### The biaxial strain in the (110) plane at which VO2 (rutile) attains a chosen maximum atomic spin moment

We next determine the biaxial strain in the (110) plane that gives VO2 (rutile) a maximum atomic spin moment of 0.78 μB, within 0.01 μB, through a series of PBEsol calculations in Quantum ESPRESSO 7.5. Runs are available at -2.4, -1.2, 0, +1.2 and +2.4 % and at no other settings.

The first run, at 0 %, gives 0.80 μB.
The result is above the target, but from one run the direction to take is unclear. A run at +2.4 % gives 0.86 μB.
From a straight line through the last pair of results, the target should be reached near -0.8 %. The nearest setting available to us is -1.2 %, and it yields 0.78 μB.
This meets the target of 0.78 μB within the tolerance, which concludes the search.

We list the complete sequence of runs below, from first to last.

```
strain (%)  max. spin moment of an atom (μB)
0                                       0.80
2.4                                     0.86
-1.2                                    0.78
```